# The pressure required for a chosen volume per atom in ReB2 (P6_3/mmc)

At which pressure does the volume per atom of ReB2 (P6_3/mmc) come to 9.099 Å³, to within 0.008 Å³? We answer this question with r2SCAN calculations in VASP. Only the settings 0, 1.5, 3 and 6 GPa may be used for runs. Intermediate values are not accessible.

Starting at 0 GPa, we obtain 9.113 Å³. We know from physics that pressure lowers the volume per atom. With the present value too high, the appropriate next setting is 1.5 GPa, and the calculation there gives 9.075 Å³. The search ends without a suitable setting. The results for 0 GPa and 1.5 GPa, which are adjacent settings, lie on either side of 9.099 Å³, yet neither is within the tolerance. Of the two, 0 GPa comes closest, giving 9.113 Å³. Interpolating linearly between them, one would reach the target at about 0.6 GPa.